A crystal with a chosen formation energy among crystals that contain aluminium

I ask which of 8 crystals that contain aluminium has a formation energy of -0.210 eV/atom, within 0.020 eV/atom, and calculate the formation energy for one candidate at a time with r2SCAN in the unnamed code.

The mean nearest-neighbour distance of each candidate is known from earlier calculations and is listed below.

| candidate | structure | mean nearest-neighbour distance (Å) |
|---|---|---|
| Al3AgAs2Se2 | P-4m2 | 2.464 |
| Al5RhWMo | P4/mmm | 2.699 |
| Ti2AlCu | I4/mmm | 2.762 |
| Al2Au | antifluorite | 2.603 |
| NbAl5 | R-3c | 2.738 |
| Ti2AlN3 | C2/m | 2.032 |
| TiNbAlC | P6_3mc | 2.317 |
| Zn2Al7 | P-31m | 2.798 |

For crystals that contain aluminium, earlier results show that a higher formation energy mostly comes with a larger mean nearest-neighbour distance. This guides my choice among the candidates.

TiNbAlC comes first and gives -0.755 eV/atom. Since the result lies below the target, I choose a candidate with a larger mean nearest-neighbour distance. It is Al5RhWMo (2.699 Å), and the result is -0.198 eV/atom. This is the crystal I was looking for.